The task was to find a crystal with a mean nearest-neighbour distance of 3.077 Å, within 0.040 Å, among 10 crystals that contain potassium. Calculations used LDA in ABINIT 10.8.3, one crystal after another.

Each candidate came with a known mean atomic mass, shown below.

| candidate | mean atomic mass (u) |
|---|---|
| KCdP (P4/nmm) | 60.8 |
| K2TaNbO6 (Fm-3m) | 44.8 |
| K2S (P6_3/mmc) | 36.8 |
| KHF2 (I4/mcm) | 19.5 |
| KZnAs (P6_3/mmc) | 59.8 |
| KH (rock salt) | 20.1 |
| KNbO3 (R3m) | 36.0 |
| K2Se (P6_3/mmc) | 52.4 |
| KCdSb (P4/nmm) | 91.1 |
| KF (rock salt) | 29.0 |

The choice followed earlier results for crystals that contain potassium. In these, the mean nearest-neighbour distance was mostly larger where the mean atomic mass was higher. A first calculation on KZnAs gave a mean nearest-neighbour distance of 2.738 Å. The value fell short, so we moved to a higher mean atomic mass. KCdP, at 60.8 u, gave 2.872 Å. This was too low. We picked KCdSb, with a higher mean atomic mass of 91.1 u. The result was 3.098 Å. This crystal met the target of 3.077 Å. The search ended.